### Locating a chosen minimum direct gap among crystals that contain indium

This search looks for a minimum direct gap of 0.496 eV, within 0.100 eV, among 13 crystals that contain indium. Each candidate is calculated in turn with LAK in VASP 6.6.1. The crystal structures were relaxed beforehand with PBEsol. The mean atomic mass is already known for every candidate, as listed below.

| candidate | structure | mean atomic mass (u) |
|---|---|---|
| AlIn4N5 | R-3m | 56 |
| ScGa2InO6 | R3 | 40 |
| AlGa2In2N5 | R-3m | 47 |
| GaInSb2 | P-4m2 | 107 |
| GaIn2Sb3 | I-4m2 | 111 |
| AlGaIn2Sb4 | R3m | 102 |
| Y3ScAl4In4N12 | P3m1 | 44 |
| AlIn2As3 | Imm2 | 80 |
| Ga2In3AsP4 | Imm2 | 68 |
| In2BAsP2 | I-4m2 | 63 |
| LaSc2InO6 | R32 | 44 |
| AlInSbAs | Pm | 85 |
| Y2ScInN4 | R3m | 49 |

Earlier results for crystals that contain indium show that a higher mean atomic mass mostly goes with a smaller minimum direct gap. This trend guides the choice of candidates. The first candidate is AlGaIn2Sb4. Its minimum direct gap comes out as 0.277 eV. The result undershoots. A lower mean atomic mass should help, so we take AlInSbAs (85 u). It returns 0.449 eV. It matches 0.496 eV within the tolerance. The search ends after two runs.